## Finding the pressure at which PbO (P4/nmm) reaches a target volume per atom

For PbO (P4/nmm), the pressure is varied until the volume per atom comes to 19.12 Å³, within 0.20 Å³. The calculations use PBE+D3(BJ) in the unnamed code. The available settings are 0, 0.3, 1.5, 3, 5, 7.5 and 10 GPa, and runs at any other setting are not possible.

Run 1, at 0 GPa: 20.32 Å³. Value too high. The correction follows from the fact that pressure lowers the volume per atom, so 0.3 GPa is run next and gives 20.06 Å³. A straight line through the last two runs reaches the target at about 1.38 GPa. The nearest available setting is 1.5 GPa, which gives 19.19 Å³. This is within the tolerance, and the search ends after three runs.